Among 11 crystals of three elements, the aim is to find one with a density of 7.7 g/cm³, within 0.2 g/cm³, calculating one candidate at a time with PBE in SIESTA.

The mean atomic mass is already known for every candidate and is listed below.

```
candidate  structure  mean atomic mass (u)
TiAl3O6           R3                  22.5
HfSiO4        P4/nbm                  45.1
MgTi2O4       spinel                  26.3
Co2NiSi3       P-3m1                  43.5
Co3Ni3Cu2      P-4m2                  60.0
CdSiN2           R3m                  42.1
NaLiS       P6_3/mmc                  20.7
Al3CoNi2      P4/mmm                  42.9
Mg3GaN         Pm-3m                  31.3
W3MoSi8         C2/m                  72.7
Mg2CdN2        P-3m1                  37.8
```

Within crystals of three elements, earlier results show that the density is mostly higher where the mean atomic mass is higher. This tendency guides the selection. Starting with Mg2CdN2, the calculation gives 4.7 g/cm³. With the value too low, Co3Ni3Cu2 follows, having a higher mean atomic mass of 60.0 u. It gives 8.9 g/cm³. With the value too high, HfSiO4 follows, having a lower mean atomic mass of 45.1 u. It gives 7.6 g/cm³. This crystal is therefore the one that was sought.